## Tuning the band gap of Zn3CdSe2S2 (Cmm2) by biaxial strain in the (100) plane

At which biaxial strain in the (100) plane does the band gap of Zn3CdSe2S2 (Cmm2) reach 1.81 eV, within 0.01 eV? This is determined by calculations with LAK in VASP. The crystal structures had been relaxed beforehand with PBE. No settings other than 0, +0.8, +1.6 and +2.4 % can be run.

The search begins at +1.6 %, which gives 1.91 eV.

The value is above the target. A second run at 0 % is made to find the direction and gives 2.10 eV.

The last two runs, joined by a straight line, put the target near +2.44 %. At +2.4 %, the nearest available setting, 1.81 eV is obtained.

The value is within the tolerance, and the search was stopped here, after three runs.